Screening crystals of three elements by minimum direct gap

Search among 12 crystals of three elements for a minimum direct gap of 1.9 eV within 0.1 eV, calculating one candidate at a time with WC in FLEUR. Relaxation of the structures was done earlier, with PBEsol. Candidates and their known mean atomic mass:

```
candidate	structure	mean atomic mass (u)
YGaN2	R-3m	46.7
GaAlN2	P-6m2	31.2
ScInO3	P6_3/mmc	41.6
MgPbSe2	R-3m	97.4
Ag3AsS3	R3c	70.7
ZnCo2S4	spinel	44.5
Al2BiSb	R3m	96.2
MgZn2O3	P3m1	33.8
InAlN2	R3m	42.5
ZrSi3O8	C2/m	25.3
Ge3Sn3N8	R-3m	49.0
Sc3GaN4	R-3m	32.6
```

In earlier results for crystals of three elements, the minimum direct gap is mostly smaller when the mean atomic mass is higher. This is used to pick candidates.

Run 1 is Al2BiSb, with minimum direct gap at 0.4 eV. The result is too low, so Ge3Sn3N8 follows, its mean atomic mass lower at 49.0 u. Result 0.5 eV. That is too low, so the next candidate has a lower mean atomic mass: ZrSi3O8, with 25.3 u. It gives 3.0 eV. By a straight line through the last two points, the target lies near 35.7 u in mean atomic mass. MgZn2O3 (33.8 u) is nearest and gives 1.2 eV. The last two results, joined by a straight line, reach the target at a mean atomic mass of approximately 30.5 u. The next candidate is therefore GaAlN2 (31.2 u), giving 1.8 eV. This crystal lies within tolerance of the target, and the search is complete.